We want the volume per atom of HfPtSi2 (Pmc2_1) at 15.93 Å³, within 0.03 Å³. Calculations with r2SCAN in VASP tell us which biaxial strain in the (010) plane achieves this. The answer has to come from a fixed set of settings, because runs are possible only at -3.6, -2.4, -1.2 and 0 %.

At 0 %, our first run yields 16.52 Å³. So far the result is too high. We know that stretching a crystal usually gives it more volume. This points us to −1.2 %, and the run there gives 16.32 Å³. If we draw a straight line through the last two results, it hits the target near −3.5 %. At −3.6 %, the nearest setting, we obtain 15.92 Å³. With this value inside the tolerance, the search is complete after three runs.